How to screen crystals of space group P-6m2 for a target mean nearest-neighbour distance

This search goes through 13 crystals of space group P-6m2 to find one with a mean nearest-neighbour distance of 2.56 Å, within 0.02 Å. The mean nearest-neighbour distance is calculated with EAM in LAMMPS 22 Jul 2025, one candidate at a time.

The following table shows the mean atomic mass of each candidate, known in advance.

| candidate | mean atomic mass (u) |
|---|---|
| FeCo2Pd | 70.03 |
| Co2NiCu | 60.03 |
| Co3Cu5 | 61.82 |
| Co6NiAg | 65.02 |
| Co3Ni2Cu3 | 60.60 |
| FeCo2 | 57.90 |
| Fe2CoPt | 91.43 |
| Cu3Au | 96.90 |
| Ag3Pd | 107.51 |
| TaAlW | 130.59 |
| Cu3Pt | 96.43 |
| TiTa | 114.41 |
| TaCo6W | 89.80 |

What do earlier results for crystals of space group P-6m2 tell us? Mostly, a higher mean atomic mass goes together with a larger mean nearest-neighbour distance, and we will let this guide the choice.

We begin with Co3Cu5. Its calculated mean nearest-neighbour distance is 2.36 Å. That falls short, so the next candidate is Fe2CoPt, with a higher mean atomic mass of 91.43 u. Its result is 2.51 Å. A straight line through the last two results puts the target at a mean atomic mass of about 101.30 u. Among the crystals left, Cu3Au comes nearest (96.90 u), and it gives 2.61 Å. From the last two results, a linear estimate points to a mean atomic mass of roughly 94.17 u. We try Cu3Pt, whose mean atomic mass of 96.43 u is nearest, and obtain 2.56 Å. That value is close enough to the target of 2.56 Å, and this crystal is the one the search was after. It took four runs.